## A target bulk modulus among crystals that contain tin

The aim is to find which of 10 crystals that contain tin has a bulk modulus of 51.08 GPa, within 5.00 GPa. The bulk modulus is calculated for one candidate at a time with MACE-MPA-0 in MACE. The table below lists the volume per atom of every candidate, taken from earlier calculations.

```
candidate    structure  volume per atom (Å³)
Ge3Sn9O16         C222                 15.75
InNi2Sn        Heusler                 15.85
SnC7             P-43m                  7.69
ZnCdSn2As4         I-4                 27.77
ZnSnAsP            R3m                 24.91
Ni2AuSn        Heusler                 14.78
Si3Ge2Sn3C4         Cm                 16.73
Zr2TiSnTe8        P2/m                 33.36
TiSn3O8           C222                 13.52
Ac2ZnSn        Heusler                 32.57
```

The next candidate was chosen using a trend from earlier results for crystals that contain tin: a larger volume per atom mostly goes with a lower bulk modulus.

The first calculation, for SnC7, gives 214.87 GPa.

Since the value is too high, the next candidate is Ac2ZnSn, with a larger volume per atom of 32.57 Å³. Its result is 36.62 GPa.

From a straight line through the last two results, the target should lie at a volume per atom of about 30.55 Å³. ZnCdSn2As4, at 27.77 Å³, is the nearest of those left and gives 54.09 GPa.

The result matches the target of 51.08 GPa within the tolerance, so this crystal is the one sought.